## Biaxial strain in the (001) plane as a means to set the volume per atom of MgSiN2 (I-42d)

Using the chgnet package with CHGNet 0.3.0, we search for the biaxial strain in the (001) plane that brings the volume per atom of MgSiN2 (I-42d) to 10.64 Å³ within 0.01 Å³. The accessible settings are restricted to -3.6, -2.4, -1.2 and 0 %.

The run at 0 % returns 10.82 Å³. With the value too high, the next step follows from physics: stretching a crystal usually gives it more volume. Hence -2.4 %, giving 10.64 Å³. This meets the target of 10.64 Å³ within tolerance, ending the search after two runs.